Sought: a crystal among 11 crystals that contain nitrogen whose effective electron mass is 0.450 mₑ, within 0.020 mₑ. The effective electron mass is obtained with PBE in VASP, for one candidate at a time.

The following table lists the candidates together with their band gap, taken from earlier calculations.

| candidate | structure | band gap (eV) |
|---|---|---|
| Sc2AlGaN4 | Cm | 1.0 |
| AlN | NiAs type | 4.7 |
| Ba2Hf2H3N3 | P-4m2 | 1.4 |
| Li16Sb2N8O | R-3 | 2.4 |
| Na2LiC3N3O3 | Cm | 4.5 |
| Ga6AsN5 | P31m | 0.8 |
| Zr3N2O3 | Cmcm | 2.8 |
| Sc2Al2InN5 | C2/m | 1.2 |
| YInN2 | P3m1 | 0.6 |
| Y4Sc2AlInN8 | P1 | 1.0 |
| Y3Sc2Al6InN12 | P31m | 2.0 |

A trend known from earlier results for crystals that contain nitrogen was used: a larger band gap mostly goes with a larger effective electron mass.

YInN2 is calculated first. An effective electron mass of 0.123 mₑ is obtained. With the result too low, Zr3N2O3 is taken next, as its band gap of 2.8 eV is larger. It gives 0.881 mₑ. The straight line through the two latest results indicates a band gap of about 1.5 eV. Among those left, Ba2Hf2H3N3, at 1.4 eV, is nearest. It yields 0.386 mₑ. A straight line through the last two results puts the target at a band gap of about 1.6 eV. Of the remaining candidates, Y3Sc2Al6InN12 comes closest with 2.0 eV, and it gives 0.276 mₑ. Against expectation, Y3Sc2Al6InN12 gives a value further from the target. The band gap thus does not account for everything, and further candidates are calculated. With the result too low, Li16Sb2N8O is taken next, as its band gap of 2.4 eV is larger. It gives 0.431 mₑ. The target of 0.450 mₑ is matched within the tolerance by this crystal, and the search was closed after five runs.